Crystals of three elements: screening by minimum direct gap

13 crystals of three elements. Looking for a minimum direct gap of 0.69 eV (within 0.10 eV). One calculation per candidate, HSEsol in the unnamed code. Structures were relaxed beforehand with a different method, r2SCAN. Mean atomic mass for all candidates, known beforehand:

<table>
<tr><th>candidate</th><th>mean atomic mass (u)</th></tr>
<tr><td>AlBiO3 (I4/mcm)</td><td>57</td></tr>
<tr><td>Si3Sn9O16 (C222)</td><td>50</td></tr>
<tr><td>Zr3TiO8 (P4/mmm)</td><td>37</td></tr>
<tr><td>AlInO3 (I4/mcm)</td><td>38</td></tr>
<tr><td>Ca2MgS3 (Cc)</td><td>33</td></tr>
<tr><td>K2SiF6 (Fm-3m)</td><td>24</td></tr>
<tr><td>AlGaO3 (I4/mcm)</td><td>29</td></tr>
<tr><td>MgZn4O5 (C2/m)</td><td>37</td></tr>
<tr><td>Zn3TeS2 (P3m1)</td><td>65</td></tr>
<tr><td>Ga5Sb3As2 (Imm2)</td><td>86</td></tr>
<tr><td>Ta3VO10 (Amm2)</td><td>54</td></tr>
<tr><td>InAgSe2 (I-42d)</td><td>95</td></tr>
<tr><td>Pb3Se2S (Immm)</td><td>135</td></tr>
</table>

For crystals of three elements, a higher mean atomic mass mostly goes with a smaller minimum direct gap. That is from earlier results. We use it to pick the next candidate.

Run 1 is InAgSe2. Its minimum direct gap comes out at 0.80 eV. Too high. Next comes Pb3Se2S, whose mean atomic mass is higher at 135 u. Its result is 0.72 eV. That matches the target of 0.69 eV. This is the crystal we looked for.